Calculations with PBEsol in VASP 6.6.1 are made for one candidate at a time to find which of 14 crystals that contain germanium has a mean nearest-neighbour distance of 2.808 Å to within 0.040 Å.

The known mean atomic mass of each candidate is listed below.

| candidate | structure | mean atomic mass (u) |
|---|---|---|
| Na2Ge2Br3Cl3 | P-4m2 | 53.7 |
| GeC3 | P-4m2 | 27.2 |
| NbSi4Ge4C | R3m | 50.8 |
| ZnCu2Ge | Heusler | 66.3 |
| Si3GeO8 | P3 | 23.7 |
| GeSnO4 | Pnc2 | 42.6 |
| Si5Ge2Sn2C | Cm | 53.5 |
| BaAg2GeSe2S2 | Fmm2 | 81.0 |
| Mn3Fe3GeSn | P-6m2 | 65.5 |
| Ga2GeTe4 | I-4m2 | 103.2 |
| Ti3CoPt2Si2Ge | Amm2 | 80.2 |
| SrGe2PbO6 | R-3m | 53.6 |
| Ge7Sn3 | R3m | 86.5 |
| MgCdGe2P4 | I-4 | 50.7 |

The choice of candidates follows a trend seen earlier for crystals that contain germanium. Where the mean atomic mass is higher, the mean nearest-neighbour distance is mostly larger as well. The search begins with Ti3CoPt2Si2Ge, for which the result is 2.414 Å. The value falls short of the target. Next is Ge7Sn3, which has a higher mean atomic mass (86.5 u). Result: 2.532 Å. A straight line through the two latest points meets the target near a mean atomic mass of 101.2 u, so Ga2GeTe4 (103.2 u) is chosen. Result: 2.783 Å. The value agrees with 2.808 Å within tolerance, which identifies this crystal as the one being searched for.